We have 13 crystals of space group I-4. We look for one with an effective electron mass of 0.62 mₑ, within 0.07 mₑ. Each candidate is calculated separately with PBEsol, using VASP 6.6.1. Each candidate's minimum direct gap is known from earlier calculations and is shown in the table.

| candidate | minimum direct gap (eV) |
|---|---|
| ScCdSbS4 | 1.36 |
| SbPS4 | 0.86 |
| HfSn5N8 | 0.36 |
| LaYScAlO6 | 3.50 |
| CsSb4F13 | 4.68 |
| GaIn2BAs4 | 0.44 |
| GaAuSiSe4 | 1.06 |
| BeSeO4 | 4.45 |
| Al2CuAgS4 | 1.65 |
| VBO4 | 2.96 |
| Li2CdSiSe4 | 2.46 |
| AlGaCdS4 | 2.42 |
| Ca2SiSnP4 | 1.72 |

Among crystals of space group I-4, a larger minimum direct gap mostly goes with a larger effective electron mass. This is known from earlier results, and it guides our choice.

Start with GaIn2BAs4. Its effective electron mass is 0.03 mₑ. The value is below the target. The next candidate should have a larger minimum direct gap. We take Al2CuAgS4, whose minimum direct gap is 1.65 eV. The result is 0.21 mₑ. By a linear estimate, the target needs a minimum direct gap of about 4.41 eV. The nearest crystal left is BeSeO4, with 4.45 eV. Its value is 0.78 mₑ. Fit a straight line to the last two results. The target then lies at a minimum direct gap of roughly 3.66 eV. So we take LaYScAlO6, whose minimum direct gap is 3.50 eV. It gives 0.79 mₑ. The value for LaYScAlO6 went away from the target. The minimum direct gap is clearly not the only factor. The search continues. We are too high. A crystal with a smaller minimum direct gap should help. VBO4 has 2.96 eV and gives 2.64 mₑ. For VBO4 the value moved the wrong way. The rule of thumb fails here. The minimum direct gap alone does not decide the result. We continue. We are too high. A crystal with a smaller minimum direct gap should help. Ca2SiSnP4 has 1.72 eV and gives 0.63 mₑ. So this is the crystal we wanted. The search took six runs.